Runs with r2SCAN in VASP 6.6.1 were used to locate the strain along [111] under uniaxial stress at which the maximum zone-centre phonon frequency without LO shift of CaF2 (fluorite) equals 337.6 cm⁻¹ to within 0.5 cm⁻¹. Runs are restricted to the following settings: -2.25, -1.5, -0.75 and 0 %.

The first run is at 0 % and gives 331.1 cm⁻¹. The first result, taken at the outermost setting, was under the target. The search can only move one way from there, so -0.75 % followed, giving 333.8 cm⁻¹. Linearly, the last two runs point to about -1.81 %. The nearest setting is -1.5 %, and the calculation there gives 336.7 cm⁻¹. The last step helped but did not go far enough. At -2.25 %, further in the same direction, the result is 339.2 cm⁻¹. There is no setting between -2.25 % and -1.5 %, and the target of 337.6 cm⁻¹ sits between their results without either being within the tolerance. The closest is -1.5 %, giving 336.7 cm⁻¹. A linear estimate for the target is about -1.77 %.